I looked for the biaxial strain in the (0001) plane at which the in-plane stress of Sb2TeSe2 (R-3m) comes to -1.97 GPa, within 0.20 GPa, using r2SCAN+rVV10 in VASP. The available settings for runs are -2, -1, +1 and +2 %, and no others.

At +1 %, the first run gives 0.85 GPa. The value so far is too high. Since more stretching needs more tensile stress, the next run was -2 %, which gave -1.88 GPa. That is within the tolerance of the target, so the search ends here.